**Selecting one of the crystals of space group C2/m by its mean nearest-neighbour distance**

The search covers 11 crystals of space group C2/m. Target: a mean nearest-neighbour distance of 2.882 Å, within 0.040 Å. Each run is one PBEsol calculation in the unnamed plane-wave code for one candidate.

The table below gives the mean atomic mass of all candidates. These values are known beforehand.

| candidate | mean atomic mass (u) |
|---|---|
| In3Ag2 | 112 |
| HfSn3O8 | 55 |
| Ba2SrCaCu4Bi4 | 124 |
| Mg4NiO5 | 24 |
| Ti2SiGe | 49 |
| Na3ClF2 | 24 |
| AgNbO3 | 50 |
| SrCaCd4As4 | 88 |
| Bi4AsIO4 | 110 |
| Sc2Sn2O7 | 40 |
| Cd5PbS6 | 80 |

Earlier results for crystals of space group C2/m give a useful rule. A higher mean atomic mass mostly comes with a larger mean nearest-neighbour distance. So the mean atomic mass guides the choice.

1. For AgNbO3, the first candidate, the mean nearest-neighbour distance is 1.981 Å.
2. Since the result is too low, we choose a crystal with a higher mean atomic mass. This is In3Ag2, at 112 u. Its result is 2.896 Å.

The target of 2.882 Å is met by In3Ag2, with 2.896 Å.